Worked example: the biaxial strain in the (001) plane at which C (diamond) reaches a given maximum zone-centre phonon frequency without LO shift

For C (diamond) we seek the biaxial strain in the (001) plane that brings its maximum zone-centre phonon frequency without LO shift to 1251.9 cm⁻¹, allowing a tolerance of 1.0 cm⁻¹. The calculations are run with PET-MAD-S 1.6 in UPET. We are restricted to the settings 0, +1.2, +2.4 and +3.6 %, since runs are possible at these and at no others.

A first calculation at 0 % yields 1263.7 cm⁻¹. The opening run, at an extreme setting, gave too high a value. That leaves settings on a single side. Next is +1.2 %, with a result of 1252.3 cm⁻¹. We are within the tolerance, so the search is complete.